Finding the biaxial strain in the (001) plane that gives TiBr4 (C2/c) a chosen in-plane stress

For TiBr4 (C2/c), we search for the biaxial strain in the (001) plane that brings the in-plane stress to 0.278 GPa, accepting any result within 0.060 GPa. All runs use r2SCAN+D3(BJ) in VASP 6.6.1. Runs are available at -2.4, -1.2, +1.2 and +2.4 % and at no other settings.

A first calculation at -2.4 % returns -0.754 GPa.

The value obtained so far is too low. Since more stretching needs more tensile stress, the next run uses +1.2 %, which gives 0.266 GPa. The result is close enough to the target of 0.278 GPa, and no further runs are needed.